**Biaxial strain in the (010) plane as a control parameter for the minimum direct gap of SiGe3O8 (P2/m)**

Calculations with PBEsol in Quantum ESPRESSO 7.5 are used to locate the biaxial strain in the (010) plane at which SiGe3O8 (P2/m) has a minimum direct gap of 1.89 eV, within 0.01 eV. Calculations are available only at 0, +0.8, +1.6 and +2.4 %.

Beginning at 0 %, the calculation returns 2.11 eV.

A value that is too high at the extreme setting of the range leaves only one direction open. The search continued with +1.6 % and obtained 1.95 eV.

From a linear estimate through the last two points, the target lies at about +2.20 %. The next run therefore uses +2.4 % and gives 1.89 eV.

This satisfies the tolerance around the target 1.89 eV, and the search concludes after three runs.

The table that follows gives each run from the preceding description in chronological order.

| strain (%) | minimum direct gap (eV) |
|---|---|
| 0 | 2.11 |
| 1.6 | 1.95 |
| 2.4 | 1.89 |